Here we search for the biaxial strain in the (111) plane that gives AlN (zinc blende) a minimum direct gap of 6.36 eV, within 0.03 eV, using GLLB-SC in GPAW 26.7.0. The crystal structures were relaxed beforehand with another method, PBEsol. Only the settings 0, +0.75, +1.5 and +2.25 % are available for runs.

Start with +1.5 %: the result is 5.99 eV.

Too low. To learn which way to move, we run a second time at +2.25 % and get 5.80 eV.

A linear estimate from the last two runs points to about +0.04 %, so we run at 0 %, the closest setting, and get 6.36 eV.

This is within the tolerance, so the search stops here.